We want the lattice parameter c of CuCSN (R3m) to come to 16.523 Å, give or take 0.020 Å, by changing the share of S replaced by Se. Each run is a calculation with HSE06 in the unnamed code. Only the following settings are available for runs: 0, 25, 50, 75 and 100 %.

At 100 %, the starting point, the result is 16.823 Å. The result at the extreme setting exceeds the target, which leaves settings on a single side. Of these, 50 % is the next to run, and it returns 16.612 Å.

Drawing a straight line through the last two results, we expect the target near 29 %. We run at 25 %, the closest setting available, and obtain 16.514 Å. This result is close enough to the target of 16.523 Å, and we stop here after three runs.